At which biaxial strain in the (100) plane does the in-plane stress of SnSiO4 (P2_1) reach -0.9 GPa, within 0.1 GPa? This is answered by calculations with PBE in Quantum ESPRESSO. Within this protocol, a run can be made at each of -2, -1, +1 and +2 %, and at no setting outside this list.

Starting at +1 %, the result is 0.4 GPa. So far the result is too high. It is known that more stretching needs more tensile stress. The search therefore continues with -2 %, and the calculation returns -0.9 GPa. With this the target of -0.9 GPa is met within the tolerance, and the search is complete.